Dependence of the maximum zone-centre phonon frequency without LO shift of WMo (CsCl type) on strain along [111] under uniaxial stress

For WMo (CsCl type), we seek the strain along [111] under uniaxial stress at which the maximum zone-centre phonon frequency without LO shift comes to 194 cm⁻¹ within 3 cm⁻¹, using EAM calculations in LAMMPS 22 Jul 2025. Calculations are available only at -4.5, -3, -1.5 and 0 %, so the answer must be chosen from these settings.

The first run, at -3 %, gives 230 cm⁻¹. The value is too high so far, and the direction of change is not yet known, so 0 % is tried next. The result is 196 cm⁻¹. This meets the target of 194 cm⁻¹ within the tolerance, and no further runs are needed.